Adjustment of shear strain ε_xy to reach the required energy above the undeformed crystal of BeTe (zinc blende)

At which shear strain ε_xy does the energy above the undeformed crystal of BeTe (zinc blende) come to 3.1 meV/atom, within 0.3 meV/atom? Calculations with r2SCAN in the unnamed code answer this. Runs are available only at the following settings: +0.29, +0.57, +0.86, +1.14, +1.43, +1.71 and +2 %.

Run 1 at +1.14 %: 1.9 meV/atom. Status: too low. Because the energy rises as the crystal is deformed further, the search moves to +1.71 %, which yields 4.3 meV/atom. Since the target falls between the values at +1.14 % and +1.71 %, +1.43 % is chosen next. Result: 3.0 meV/atom. This is within tolerance of the target, and the search ends.